The target is a minimum direct gap of 2.620 eV for GaP (zinc blende), with a tolerance of 0.020 eV. The setting varied is biaxial strain in the (001) plane. Each run is a G0W0@PBE calculation in VASP. Before these calculations, each structure had been relaxed with PBEsol. Runs are available only at -1, 0, +1 and +2 %.

At 0 %, the first result is 2.791 eV. This is too high. One run does not show which way to go, so a second run is made at +1 %. It gives 2.618 eV.

The result meets the target within the tolerance. No further runs are needed. Interpolation between the runs puts an exact value of 2.620 eV at about +0.99 %.